## Finding a target effective electron mass among crystals that contain selenium

Target: an effective electron mass of 0.44 mₑ, tolerance 0.01 mₑ, among 10 crystals that contain selenium. The calculations use LDA in GPAW and treat one candidate at a time. A prior relaxation with PBE+D3(BJ) supplies the structures used here. Each candidate already has a calculated minimum direct gap. The values are these:

```
candidate         minimum direct gap (eV)
WTeSe (P6_3mc)                      1.368
Sn3Se5S (P3m1)                      0.655
In2SeS (C2/m)                       0.655
W4Te3Se5 (P3m1)                     0.971
Ga3InSe3S (P3m1)                    0.480
WSe2 (P6_3/mmc)                     1.547
Y2Bi2Te3Se3 (Cm)                    0.875
Sn3Se5S (R3)                        0.689
Sn4Se3S5 (P3m1)                     0.850
Ga2TeSe (Cm)                        0.349
```

The choice follows a trend seen in earlier results for crystals that contain selenium. Those with a larger minimum direct gap mostly have a larger effective electron mass.

The candidate Ga2TeSe goes first and gives 0.08 mₑ.

The value is too low. Next comes WTeSe, with a larger minimum direct gap of 1.368 eV, and it gives 0.42 mₑ.

The linear estimate from the last two results is a minimum direct gap of about 1.428 eV. The nearest remaining candidate is WSe2, at 1.547 eV, which gives 0.44 mₑ.

This is the crystal sought. The search takes three runs in all.